Among 11 crystals that contain molybdenum, I looked for one with a longitudinal speed of sound of 5.994 km/s, within 0.070 km/s. I calculated the longitudinal speed of sound with MACE-MPA-0 in MACE, one candidate at a time. Earlier calculations give the volume per atom for all candidates. I list them below.

\begin{tabular}{lrr}
\hline
candidate & structure & volume per atom (Å³) \\
\hline
TaMo5N6 & P3m1 & 12.131 \\
HfTa2MoC4 & R3m & 11.253 \\
Mg2WMoH4O10 & P1 & 12.545 \\
NiMo & P4/mmm & 13.401 \\
HfW2MoN4 & P-3m1 & 10.550 \\
NbMo & P2/m & 16.880 \\
NbMo & I4\_1/amd & 16.772 \\
TaMoN2 & Pmm2 & 10.480 \\
Ta2MoSi6 & I4/mmm & 14.121 \\
Nb5Mo3 & P4/mmm & 17.159 \\
WMo3N4 & Fmm2 & 9.933 \\
\hline
\end{tabular}

Earlier results show that, among crystals that contain molybdenum, a larger volume per atom mostly goes with a lower longitudinal speed of sound. This guided which candidate I tried next.

1. I started with HfTa2MoC4, whose longitudinal speed of sound came out as 6.955 km/s.
2. The result was above the target, so the next run was Ta2MoSi6, with its larger volume per atom of 14.121 Å³. It gave 6.964 km/s.
3. Against the rule of thumb, Ta2MoSi6 took the value further from the target. The volume per atom evidently does not decide everything, but I continued the search. To bring the value down, I turned to a crystal with a larger volume per atom. That was Nb5Mo3, at 17.159 Å³, which gave 5.545 km/s.
4. Following a straight line through the last two results leads to a volume per atom of about 16.198 Å³. I ran NbMo (I4_1/amd), the nearest remaining candidate at 16.772 Å³, and obtained 6.103 km/s.
5. That is too high, so I moved to a crystal with a larger volume per atom: NbMo (P2/m), at 16.880 Å³. It gave 6.002 km/s.

Since this result is within the tolerance, I stopped here. This is the crystal the search was for.